At which share of In replaced by Y does In2O3 (R-3c) reach a maximum zone-centre vibration frequency of 585.7 cm⁻¹, within 1.0 cm⁻¹? This is determined by calculations with r2SCAN in the unnamed plane-wave code. No runs are provided outside the set 0, 25, 50, 75 and 100 %.

A first calculation at 75 % gives 590.2 cm⁻¹. The value is above the target, and the direction of change is not yet known. A second run at 100 % gives 585.6 cm⁻¹. This value meets the target within the tolerance, and the search is finished after two runs. Interpolation between runs places exactly 585.7 cm⁻¹ at about 99.5 %.